# Search of crystals that contain indium for a set value of elastic constant C33

Among 15 crystals that contain indium, one with an elastic constant C33 of 488.82 GPa is wanted, to within 20.00 GPa. The elastic constant C33 is obtained for each candidate in turn with PET-MAD-S 1.6, using UPET 0.3.1.

The table below gives the volume per atom of each candidate, taken from earlier calculations.

| candidate | structure | volume per atom (Å³) |
|---|---|---|
| AlIn2B5N8 | P3m1 | 8.632 |
| Y2ScInN4 | I-4m2 | 13.399 |
| InAgSn | R3m | 23.128 |
| Al2GaInSb4 | P-4m2 | 30.676 |
| GaInAg2O4 | P-3m1 | 13.330 |
| Al2GaInSe6 | R3 | 21.991 |
| InPd5 | R32 | 15.657 |
| LaScInN3 | I4mm | 14.471 |
| LiInC12 | P6/mmm | 11.318 |
| GaIn2BiO6 | R3 | 12.531 |
| AlInB2Sb4 | P-4m2 | 24.512 |
| AlGa2In3As3N3 | P3m1 | 18.921 |
| In4AuIr | R-3m | 22.538 |
| Al5In2BN8 | P3m1 | 11.114 |
| Sc2Al2InN5 | R-3m | 10.313 |

Earlier results for crystals that contain indium show that those with a larger volume per atom mostly have a lower elastic constant C33. This trend, which holds for crystals that contain indium, guides the choice of candidates.

The search starts with AlInB2Sb4, which gives 119.64 GPa. Too low, so the search moves to a smaller volume per atom. LiInC12, at 11.318 Å³, yields 41.15 GPa. The value for LiInC12 departs from the target, contrary to expectation from its volume per atom. Other factors play a part, and the search proceeds. Since the result falls short of the target, Sc2Al2InN5 is chosen next for its smaller volume per atom of 10.313 Å³. Its value is 492.06 GPa. This crystal matches the target within the tolerance and is the one sought.